I search for the share of Cr replaced by Mo that brings the density of Cr (bcc) to 8.1 g/cm³ ± 0.1 g/cm³, calculating with LAK in VASP 6.6.1. Runs are available at 0, 25, 50 and 75 % and at no other settings.

At 50 %, the result is 8.7 g/cm³.

That is too high, and one run does not show which way to go, so I try 25 %. It gives 8.1 g/cm³.

This result lies within the tolerance of the target, and I stop after two runs.